Search for the strain along [11-20] under uniaxial stress at which Si (P6_3/mmc) reaches a given minimum direct gap

For Si (P6_3/mmc), the strain along [11-20] under uniaxial stress is varied until the minimum direct gap comes to 1.590 eV within 0.010 eV. Runs use Quantum ESPRESSO with HSE06. Structure relaxation was done separately, with r2SCAN. Runs are possible only at 0, +0.5, +1 and +1.5 %.

Starting at 0 %, the result is 1.722 eV. The first run was made at an end of the range, and its value exceeds the target. This leaves settings on one side only, and +1 %, run next, gives 1.589 eV. Result at +1 %: 1.589 eV. This meets the target, and the search ends after two runs. An exact value of 1.590 eV would lie at about +0.992 %, by interpolation.